## A target change in volume per atom: choosing among point defects in crystals that contain oxygen

The task: among 11 point defects in crystals that contain oxygen, find one with a change in volume per atom of 14.166 %, within 0.300 %. Each candidate takes a PBEsol calculation in the unnamed code, run one after another.

Here is the distance to the site's neighbours of each candidate, as found in earlier calculations.

| candidate | crystal structure | defect | mean distance to neighbours (Å) |
|---|---|---|---|
| CaGe2O5 | Pbam | Ga-doped, cell of 32 atoms | 1.92 |
| GaInO3 | P6_3/mmc | As-doped, cell of 30 atoms | 2.47 |
| In2CuO4 | spinel | Ge-doped, cell of 28 atoms | 1.95 |
| BiVO4 | I4_1/a | 12.5% Cl | 2.37 |
| Mg2VO4 | spinel | 6.25% Cl | 2.27 |
| Fe2SeO | Cmmm | Br-doped, cell of 32 atoms | 2.36 |
| In2CdO4 | spinel | 6.25% Mg | 2.13 |
| MgZn7O8 | Amm2 | 4.17% N | 1.95 |
| LiLaTi2O6 | Pmm2 | Hf-doped, cell of 40 atoms | 2.04 |
| La2Si2O7 | P2_1/m | 12.5% Bi | 2.09 |
| YScAlInO6 | R3 | Sn-doped, cell of 40 atoms | 2.07 |

For point defects in crystals that contain oxygen, earlier results suggest that the change in volume per atom is mostly larger when the distance to the site's neighbours is larger. We let this guide the search. Starting with Mg2VO4 with 6.25% Cl, we get a change in volume per atom of 4.354 %. Since the value is too low, the next candidate has a larger distance to the site's neighbours: BiVO4 with 12.5% Cl with 2.37 Å, giving 14.017 %. That is close enough to the target of 14.166 %, so this crystal is the answer.